One candidate at a time, PBE calculations in SIESTA are used to find which of 8 films with (110) faces that contain tellurium reaches a minimum direct gap of 0.4 eV, to within 0.1 eV.

Earlier calculations give the mean nearest-neighbour distance of all candidates. They are collected in the following table.

| candidate | crystal structure | film | mean nearest-neighbour distance (Å) |
|---|---|---|---|
| K4Na2Te3(110) | – | 8 Å, K at the surface | 3.23 |
| Na2Li4Te3(110) | – | 8 Å, Li at the surface | 3.02 |
| Na2Te(110) | – | 8 Å, Na at the surface | 3.10 |
| Pb2TeS(110) | P4/mmm | 9.5 Å | 3.03 |
| ZnTe(110) | zinc blende | 15.3 Å | 2.68 |
| Na2Ag4Te3(110) | – | 8 Å, Ag at the surface | 2.93 |
| BaTe(110) | rock salt | 9.8 Å | 3.40 |
| AlCuTe2(110) | I-42d | 6.5 Å | 2.61 |

Earlier results for films with (110) faces that contain tellurium show that those with a larger mean nearest-neighbour distance mostly have a larger minimum direct gap. This trend, which holds for films with (110) faces that contain tellurium, was used to guide the choice. For K4Na2Te3(110), taken first, the minimum direct gap is found to be 2.1 eV. Above target, hence a candidate with a smaller mean nearest-neighbour distance: ZnTe(110) (mean nearest-neighbour distance 2.68 Å) gives 1.5 eV. This is too high, so a crystal with a smaller mean nearest-neighbour distance is taken next: AlCuTe2(110), with 2.61 Å. It gives 0.4 eV. The crystal sought is therefore this one. No further candidates were examined.